To find which of 12 crystals of space group P4/mmm that contain lanthanum reaches a density of states near the Fermi level of 1.59 states/eV per atom within 0.05 states/eV per atom, candidates are calculated in turn with PBEsol in Quantum ESPRESSO. Previous calculations supply the mean nearest-neighbour distance of all candidates, as shown in the table below.

| candidate | mean nearest-neighbour distance (Å) |
|---|---|
| CaLa | 3.63 |
| La2AlRuO6 | 2.06 |
| KLaTa2O6 | 2.16 |
| La2HfNiO6 | 2.10 |
| La6InCdC2 | 2.79 |
| LaNbC2 | 2.43 |
| La2AlNiO6 | 2.04 |
| NaLaTi2Se6 | 2.65 |
| La2ZrNiO6 | 2.10 |
| La2HfMnO6 | 2.10 |
| La2TiNiO6 | 2.06 |
| La6AlSb | 3.45 |

Among crystals of space group P4/mmm that contain lanthanum, a larger mean nearest-neighbour distance has mostly gone together with a higher density of states near the Fermi level in earlier results, and the search uses this as a guide. We begin with La6AlSb, for which the calculation gives 1.32 states/eV per atom. Since the last result is too low, CaLa is chosen next for its larger mean nearest-neighbour distance of 3.63 Å. The calculation gives 1.56 states/eV per atom. This crystal is therefore the one that was looked for, and the search ends here.